**Setting the transverse strain of ScGe2SbTe5 (P3m1) by strain along [1-100] under uniaxial stress**

At what strain along [1-100] under uniaxial stress does the transverse strain of ScGe2SbTe5 (P3m1) reach 0.19 %, within 0.04 %? Calculations with rev-vdW-DF2 in VASP answer this. Calculations can be done for -1.6, -0.8, +0.8 and +1.6 % and for no other setting.

We start at +0.8 % and get -0.22 %. The result is too low, and a crystal that is stretched in one direction usually shrinks across it. So -0.8 % is the next setting. It yields 0.21 %.

So -0.8 % is the answer. It gives 0.21 %, within tolerance. The exact value 0.19 % would fall at roughly -0.726 %, by interpolation between runs.